# Searching among crystals that contain tin for a chosen maximum zone-centre phonon frequency without LO shift

Among 11 crystals that contain tin, the task is to identify a crystal whose maximum zone-centre phonon frequency without LO shift equals 241 cm⁻¹ within 30 cm⁻¹. Each candidate in turn is calculated with AM05 in SIESTA.

For each candidate, the mean nearest-neighbour distance is already known from earlier calculations. These values are listed below.

```
candidate         structure  mean nearest-neighbour distance (Å)
GeSnO4                 Cmmm                               1.9486
Mg2PtSn            P6_3/mmc                               2.7133
CaSn2PbO6            P4/mmm                               2.2052
TiSnO3                 P4mm                               1.9617
SnSiO4                F-43m                               1.6772
Zn3SnO4                P3m1                               2.0188
SiSn                  P-3m1                               2.5417
BaSnO3     cubic perovskite                               2.2511
YSn3             Cu3Au type                               3.2901
Mg2Sn          antifluorite                               2.9322
Mg2SiSnO6                Cm                               1.8501
```

Earlier results suggest a useful rule for crystals that contain tin: where the mean nearest-neighbour distance is larger, the maximum zone-centre phonon frequency without LO shift is mostly lower. The search followed this rule in choosing candidates. For GeSnO4, the first candidate, the maximum zone-centre phonon frequency without LO shift is 753 cm⁻¹. Since the result lies above the target, the next candidate should have a larger mean nearest-neighbour distance. This is Mg2Sn, with 2.9322 Å, and its calculation gives 235 cm⁻¹. This crystal is therefore the one that was sought, found after two runs.